### Selection from crystals that contain gallium by minimum direct gap

Calculations with PBE in VASP 6.6.1 were performed for one candidate at a time, to identify which of 13 crystals that contain gallium has a minimum direct gap of 0.51 eV within 0.10 eV.

The table below lists the volume per atom of each candidate as known from earlier calculations.

```
candidate    structure  volume per atom (Å³)
LaGa2BiO6        P-3m1                 14.24
GaI3O9            P6_3                 15.47
Ga2InAsP2        I-4m2                 23.62
AlGaTlP3          Imm2                 23.10
AlGa2Sb3         I-4m2                 30.11
Y2AlGaIn2N6         Pm                 12.32
Y4GaN5            R-3m                 13.74
ScGaIn3N5          R3m                 14.96
Al3Ga4InN8          Cm                 11.82
Ga4SnO8           C2/m                 12.08
ScGaBi2O6           R3                 13.37
GaF3              R-3c                 12.48
ScAl4GaN6           Cm                 11.44
```

The choice of candidates relied on earlier results for crystals that contain gallium, in which the minimum direct gap is mostly smaller where the volume per atom is larger. For Y2AlGaIn2N6, the first candidate, the calculated minimum direct gap is 1.37 eV. This is above the target, so a crystal with a larger volume per atom was chosen next: GaI3O9, whose volume per atom is 15.47 Å³. It gives 3.35 eV. The result for GaI3O9 moved away from the target, contrary to the rule of thumb, so the volume per atom alone does not determine the outcome. The search was continued. Since the value exceeds the target, AlGa2Sb3 was taken next because of its larger volume per atom of 30.11 Å³. The result is 0.15 eV. The result is too low. The next candidate, Ga2InAsP2, has a smaller volume per atom (23.62 Å³) and gives 0.52 eV. This crystal is the one sought, and the search ends after four runs.